The aim was to find the strain along [001] under uniaxial stress at which the density of states near the Fermi level of AlCo (Pmm2) reached 0.80 states/eV per atom, within 0.01 states/eV per atom. Each run was a PBE calculation in Quantum ESPRESSO. Runs were possible only at -2.25, -1.5, -0.75 and 0 %.

A first run was made at -1.5 %, giving 0.86 states/eV per atom. The value was above the target. With only one run the direction was unknown, so a second run followed at -0.75 %, giving 0.80 states/eV per atom. Since this lay within the tolerance, the search was complete.